The question is at which strain along a shortest lattice vector under uniaxial stress the band gap of PdPtSe2S2 (single layer) reaches 1.37 eV, within 0.01 eV. I answered it with calculations using SCAN in VASP. Structures came from an earlier relaxation with PBEsol. The available runs are at 0, +0.75, +1.5 and +2.25 %, and computing at any other setting was not possible.

I began at 0 % and got 1.48 eV. With the first run at the end of the range already too high, the search could only move one way. Running +1.5 % gave 1.39 eV. Still short of the target after a step the right way, so the run goes on to +2.25 %. It gives 1.33 eV. No setting hits the target. The target of 1.37 eV lies between the results for +1.5 % and +2.25 %, two neighbouring settings, but neither is within tolerance. The closest is +1.5 % at 1.39 eV, and a straight line between the two results reaches the target at about +1.75 %.